For PbTiO3 (P4mm), we look for the biaxial strain in the (001) plane that brings the minimum direct gap to 2.03 eV, to within 0.06 eV, using LDA calculations in CP2K 2026.2. For this, the options are -3, -1.5, 0, +1.5 and +3 %, with nothing outside that list.

The search opens with a run at +3 %. The result is 1.63 eV.

Run one used an extreme setting, and its value was too low. That leaves settings on one side only, and 0 % comes next, giving 1.99 eV.

This is close enough to 2.03 eV, and the search ends.